Calculations with GFN1-xTB in tblite 0.8.0 are used to determine the share of Ge replaced by Sn at which the lattice parameter a of SiGe3 (R3m) equals 7.70 Å, within 0.03 Å. Calculations can be carried out at the following settings only: 0, 33.3, 66.7, 83.3 and 100 %.

The first run, at 0 %, gives 7.04 Å. The value from the first run, made at a limiting setting, is too low. The search is thus confined to one side, and 33.3 % is tried next, giving 7.22 Å. The last step went in the right direction but not far enough, so the setting is moved further, to 83.3 %. This gives 7.55 Å. The target has been approached but not reached. Continuing in the same direction, 100 % is chosen, and 7.68 Å is obtained. The result agrees with the target within the tolerance, so the search is stopped after four runs.